Question for this entry: which of the 13 point defects in crystals that contain sulfur reaches a defect formation energy of 7.00 eV (within 0.20 eV)? Each candidate gets its own PBEsol calculation in GPAW.

Earlier calculations give the following maximum shifts of a host atom for the candidates:

\begin{tabular}{lrrr}
\hline
candidate & crystal structure & defect & max. shift of a host atom (Å) \\
\hline
Sn2SeS3 & Imm2 & S-on-Se antisite, cell of 24 atoms & 0.0 \\
Mg4TeSeS2 & Cmmm & S vacancy, cell of 31 atoms & 0.2 \\
CdPb4Te4S & R3m & Cd-on-Pb antisite (site 1 of 4), cell of 30 atoms & 0.2 \\
Rb4MoS4 & P-43m & S vacancy, cell of 35 atoms & 0.6 \\
CdCu2SnS4 & I-42m & Cu vacancy, cell of 31 atoms & 0.1 \\
Mn2SeS & R-3m & Se vacancy, cell of 27 atoms & 0.4 \\
CdS & zinc blende & S vacancy, cell of 31 atoms & 0.4 \\
W2MoSe2S4 & – & Se-on-W antisite (next to 4 S and 2 Se), sheet, cell of 27 atoms & 0.2 \\
Pb2SeS & R-3m & Pb-on-Se antisite, cell of 28 atoms & 0.1 \\
FeS2 & Pnnm & Fe interstitial, cell of 25 atoms & 0.2 \\
Hf2SnS6 & – & Hf vacancy, sheet, cell of 26 atoms & 1.2 \\
GaInS3 & R32 & Ga-on-In antisite, cell of 30 atoms & 0.1 \\
LiGa2CuS4 & I-42m & Cu-on-Ga antisite, cell of 32 atoms & 0.1 \\
\hline
\end{tabular}

Previous results for point defects in crystals that contain sulfur link a larger maximum shift of a host atom with a higher defect formation energy in most cases, and I choose the next candidate with that in mind. The first candidate is the Se-on-W antisite in W2MoSe2S4, and its defect formation energy comes out as 5.87 eV. The result is below the target, so I picked the Se vacancy in Mn2SeS, with a larger maximum shift of a host atom of 0.4 Å. Result: 2.68 eV. The Se vacancy in Mn2SeS went the wrong way, contrary to the rule of thumb. Clearly the maximum shift of a host atom is not the only factor. To bring the value up I chose the Hf vacancy in Hf2SnS6, whose maximum shift of a host atom of 1.2 Å is larger. Its result is 6.97 eV. Good enough: this crystal meets the target, and it took three runs.